## Finding the pressure that gives ZnBeGe2N4 (I-4) a target minimum direct gap

The question is at which pressure the minimum direct gap of ZnBeGe2N4 (I-4) reaches 2.507 eV, within 0.006 eV. I answered it with PBEsol calculations in the unnamed code. I can only run the calculations at 0, 1.5, 3 and 4.5 GPa, so the answer has to come from one of those settings.

My first run was at 0 GPa, which gives 2.379 eV. A run at one limit of the range gave a value that is too low. The search can only move inward from there. Next comes 3 GPa, with a result of 2.463 eV. Linearly, the last two runs point to about 4.6 GPa. I used 4.5 GPa, the nearest available setting, which comes out at 2.503 eV. That falls inside the tolerance, and the search took three runs in total.

If it helps, all the runs mentioned above are collected below, oldest first.

| pressure (GPa) | minimum direct gap (eV) |
|---|---|
| 0 | 2.379 |
| 3 | 2.463 |
| 4.5 | 2.503 |